Finding the biaxial strain in the (001) plane that gives MgGeN2 (Pna2_1) a chosen density

Runs with PET-OMat-S in UPET 0.3.1 are used to find the biaxial strain in the (001) plane that brings the density of MgGeN2 (Pna2_1) to 4.25 g/cm³, within 0.01 g/cm³. Calculations are available only at -1.5, -0.75, 0, +0.75 and +1.5 %.

The search starts at 0 %, which gives 4.29 g/cm³. The value so far is too high. Since stretching a crystal usually lowers its density, the next setting is +1.5 %, which gives 4.20 g/cm³. Through the last two results, a straight line meets the target at about +0.67 %, so the next run is at +0.75 %. It gives 4.25 g/cm³. This meets the target of 4.25 g/cm³ within the tolerance after three runs.